The question here is which biaxial strain in the (001) plane sets the strain normal to the plane of Ni4Hg3Sn3 (P2/m) to −1.725 %, within 0.200 %, and we answer it with PET-OMat-S calculations in UPET 0.3.1. Only the settings -1.5, -0.75, +0.75 and +1.5 % are open to calculation.

Our first run uses +0.75 % and returns −0.823 %. The value so far is too high. Since a crystal that is stretched in a plane usually gets thinner across it, the next run moves to +1.5 %, which gives −1.599 %. The run at +1.5 % gives −1.599 %, which meets the target of −1.725 %. The search takes two runs.